# A crystal with a target minimum direct gap from a set of crystals of space group Cm

Which of 10 crystals of space group Cm has a minimum direct gap of 2.7 eV within 0.1 eV is determined by r2SCAN calculations in VASP 6.6.1, one candidate at a time. Each candidate's volume per atom, as obtained in earlier calculations, is given in the table.

| candidate | volume per atom (Å³) |
|---|---|
| TiGeN2O | 14.199 |
| Zn3CdTeSeS2 | 23.922 |
| Sc3InO6 | 12.432 |
| Si7Sn | 21.698 |
| AlGaIn2S5O | 19.283 |
| BaSrTi2O6 | 12.462 |
| AlIn4Sb5 | 33.993 |
| Pb7Te3Se3S | 31.508 |
| Zn4TeSeS2 | 22.472 |
| LaY2Al3O9 | 12.158 |

For crystals of space group Cm, earlier results show that a larger volume per atom mostly goes with a smaller minimum direct gap, and the choice of candidates follows this.

1. The search begins with Si7Sn, at 0.6 eV.
2. To raise the result, LaY2Al3O9 is chosen for its smaller volume per atom of 12.158 Å³. It gives 2.7 eV.

The result meets the target of 2.7 eV within tolerance, and the search ends with this crystal after two runs.